The objective was a lattice parameter a of 5.903 Å (tolerance 0.010 Å) for TaPtSe4 (P2/m), adjusted through the pressure. Runs were done in VASP with rev-vdW-DF2. The calculations could be set up at 0, 0.5, 1 and 2 GPa and at no other settings.

The search started at 0.5 GPa, which gave 5.839 Å.

The last result was too low. The next setting, 0 GPa, was chosen on the side indicated by the fact that pressure usually shortens the lattice parameters. It gave 5.904 Å.

The result met the target of 5.903 Å within the tolerance, so no further runs were made.

For reference, interpolating between the runs gave about 0.008 GPa for exactly 5.903 Å.